Among 11 crystals of four elements, which one has a maximum zone-centre phonon frequency without LO shift of 1002.8 cm⁻¹, within 30.0 cm⁻¹? Calculations with PBEsol in VASP 6.6.1 check one candidate at a time. The table below gives the volume per atom for each candidate. The values come from earlier calculations.

| candidate | volume per atom (Å³) |
|---|---|
| NaLiTa2O6 (Fm-3m) | 12.2 |
| BaSrTi2O6 (I4mm) | 12.3 |
| LiAgPbN2 (P-4m2) | 14.8 |
| Be2GaCuS4 (I-42m) | 16.1 |
| Ba2SrSeO6 (Fm-3m) | 14.5 |
| CoNiCuSn (F-43m) | 12.8 |
| LuCuNCl (P3m1) | 16.6 |
| Zn3Hg2SeS4 (I-4m2) | 22.2 |
| LuYSi2O7 (C2) | 12.6 |
| BaCdFeH6 (F-43m) | 10.6 |
| YScIn2N4 (R-3m) | 12.6 |

Among crystals of four elements, earlier results link volume per atom and maximum zone-centre phonon frequency without LO shift. A larger volume per atom mostly means a lower maximum zone-centre phonon frequency without LO shift. We pick candidates on that basis. The first candidate is BaSrTi2O6. Its maximum zone-centre phonon frequency without LO shift comes out as 791.9 cm⁻¹. Too low. Next is BaCdFeH6, whose volume per atom is smaller (10.6 Å³). The result is 1702.9 cm⁻¹. A straight line through the last two results puts the target at a volume per atom of about 11.9 Å³. Of those left, NaLiTa2O6 comes nearest, with 12.2 Å³. It gives 984.0 cm⁻¹. So this is the crystal we wanted. It meets 1002.8 cm⁻¹.